This section describes a search among 12 films that contain calcium for a density of states near the Fermi level of 0.584 states/eV per atom (tolerance 0.030 states/eV per atom). Candidates were calculated sequentially with PBE in VASP. Earlier calculations provide the mean nearest-neighbour distance for every candidate. These values are collected in the following table.

| candidate | crystal structure | film | mean nearest-neighbour distance (Å) |
|---|---|---|---|
| CaMg(100) | Cmmm | 5.9 Å | 3.34 |
| CaC2(001) | Cmcm | 7.1 Å | 1.72 |
| Ca6MgAu(100) | C2/m | 5.9 Å | 3.14 |
| CaSi(001) | Cmcm | 7.8 Å | 2.75 |
| CaTiBePb2(100) | P4/nmm | 6.7 Å | 2.73 |
| Ca2Li(110) | – | 7 Å, Ca at the surface | 2.98 |
| Ca2ZnPt(010) | Amm2 | 6.3 Å | 2.76 |
| CaCo2As2(100) | I4/mmm | 4.0 Å | 2.33 |
| Ca2LiMg(110) | Heusler | 8.4 Å | 3.34 |
| CaNi2Si2(100) | I4/mmm | 4.0 Å | 2.38 |
| CaNi2As2(100) | I4/mmm | 4.1 Å | 2.39 |
| CaAl2Si2(11-20) | P-3m1 | 6.2 Å | 2.59 |

Earlier results for films that contain calcium show that those with a larger mean nearest-neighbour distance mostly have a higher density of states near the Fermi level, and this trend was used to guide the choice of candidates.

1. We began with CaAl2Si2(11-20), obtaining a density of states near the Fermi level of 0.261 states/eV per atom.
2. As the result falls short of the target, we turned to Ca2Li(110), whose mean nearest-neighbour distance is larger (2.98 Å). The calculated value is 1.560 states/eV per atom.
3. The last two results, connected by a straight line, point to a mean nearest-neighbour distance of around 2.69 Å. Of those remaining, CaTiBePb2(100) lies nearest at 2.73 Å and yields 0.569 states/eV per atom.

This is the crystal sought, identified after three runs.